Tuning the band gap of InP (zinc blende) by thickness of a film with (110) faces

At which thickness of a film with (110) faces does the band gap of InP (zinc blende) come to 1.10 eV, within 0.04 eV? Calculations with PBEsol+D3(BJ) in PySCF 2.15.1 answer this. Each crystal structure had first been relaxed with PBEsol, and these calculations build on that. Runs are available only at the following settings: 4.2, 8.3, 12.5 and 16.6 Å.

The first calculation is done at 8.3 Å and comes out at 1.27 eV. The value is above the target, and a single run cannot tell the direction. A second run at 16.6 Å gives 0.96 eV.

The target lies between the results at 8.3 Å and 16.6 Å, so the next run is at 12.5 Å, between the two. It gives 1.08 eV. That is within the tolerance of the target, so the search ends after three runs in total.